This page tracks a search: what biaxial strain in the (0001) plane brings the Fermi velocity of NiPtTe2 (R3m) to 6.91 ×10⁵ m/s, to within 0.02 ×10⁵ m/s? The calculations use PBE+D3(BJ) in GPAW. We pick the answer from 0, +0.75, +1.5 and +2.25 %, because those are the only settings we can run.

We begin with +2.25 %, which gives 6.75 ×10⁵ m/s.

We begin at the edge of the range and get a value that is too low. This leaves one direction open, so we continue with +0.75 % and obtain 6.97 ×10⁵ m/s.

The linear estimate from the last two runs points to about +1.16 %, so we run the nearest setting, +1.5 %, and get 6.88 ×10⁵ m/s.

The search ends without a match. The neighbouring settings +0.75 % and +1.5 % bracket 6.91 ×10⁵ m/s, yet both results miss the tolerance. +1.5 % comes closest at 6.88 ×10⁵ m/s, and linear interpolation between the two puts the target at about +1.25 %.